The search covers 13 films that contain calcium, and ends when a candidate with a work function of 2.517 eV, within 0.060 eV, is found. Each PBE calculation is done in VASP. The candidates and their mean nearest-neighbour distance, taken from earlier calculations, are shown below.

| candidate | crystal structure | film | mean nearest-neighbour distance (Å) |
|---|---|---|---|
| CaAg(010) | Cmcm | 11.4 Å | 3.0220 |
| Ca2ZnPt(010) | Amm2 | 8.4 Å | 2.7347 |
| Ca2MgPdPt(100) | Imm2 | 4.3 Å | 2.7006 |
| CaMg(11-20) | R-3m | 11.1 Å | 3.3739 |
| CaLiMg2(110) | P4/mmm | 7.7 Å | 3.0434 |
| CaPd2As2(100) | I4/mmm | 8.7 Å | 2.6033 |
| CaCo2As2(100) | I4/mmm | 8.0 Å | 2.4034 |
| CaZn3Se4(010) | Amm2 | 10.1 Å | 2.4221 |
| CaTiBePb2(100) | P4/nmm | 9.0 Å | 2.6746 |
| Ca2LiMg(110) | Heusler | 5.6 Å | 3.2633 |
| CaAl2Si2(11-20) | P-3m1 | 6.2 Å | 2.5917 |
| SrCa(110) | P4/mmm | 11.5 Å | 3.9803 |
| CaAl2InAs(11-20) | P3m1 | 8.8 Å | 2.7315 |

In earlier results for films that contain calcium, those with a larger mean nearest-neighbour distance have mostly had a smaller work function. This trend, which holds for films that contain calcium, is used to guide the choice. The search starts with CaLiMg2(110), which gives 3.076 eV. This is too high, so a crystal with a larger mean nearest-neighbour distance is tried next: CaMg(11-20), whose mean nearest-neighbour distance is 3.3739 Å. It gives 2.749 eV. Since this lies above the target, the next candidate is SrCa(110), with a larger mean nearest-neighbour distance of 3.9803 Å. It gives 2.527 eV. The search is complete after three runs, as this is the crystal sought.